Which of 13 films that contain tellurium has an electron affinity of 3.50 eV, within 0.05 eV? Each candidate is calculated in turn. The calculations use SCAN in VASP 6.6.1. All structures had first been relaxed with PBEsol.

Each candidate already has a calculated band gap. The values are as follows.

```
candidate          crystal structure                     film  band gap (eV)
NaSbTeSe(11-20)                  R3m                   10.6 Å           0.95
PbTe(001)                  rock salt                    9.7 Å           0.85
HgTe(110)                          –  12 Å, Te at the surface           0.36
Hg5Te3Se2(110)                     –  12 Å, Se at the surface           0.21
Ga2Cu2Te3S(110)                    –    8 Å, S at the surface           1.10
SnTe(001)                  rock salt                    6.3 Å           0.43
Ga2Cu2Te3Se(110)                   –   8 Å, Se at the surface           1.05
Zn2Cd2TeS3(11-20)                  –   8 Å, Te at the surface           2.60
Ge3TeSeS(010)                     Cm                    7.9 Å           0.87
CdTe(11-20)                 wurtzite                    6.9 Å           2.13
Sn2TeS(11-20)                   R-3m                    4.3 Å           1.34
GeSn2Te2Se(11-20)               P3m1                    8.5 Å           0.65
Zn2Te3O8(001)                   C2/c                    5.8 Å           3.68
```

Earlier results for films that contain tellurium show a trend. Those with a larger band gap mostly have a smaller electron affinity. This guides the choice. The rule applies only to films that contain tellurium.

1. Zn2Te3O8(001) is calculated first. Its electron affinity is 2.44 eV.
2. This lies below the target. The search moves to a smaller band gap. The candidate is Sn2TeS(11-20) (1.34 eV), and it gives 3.62 eV.
3. Too high. The next pick is CdTe(11-20), whose band gap is larger, at 2.13 eV. The result is 3.52 eV.

This crystal is the one sought. The search ends.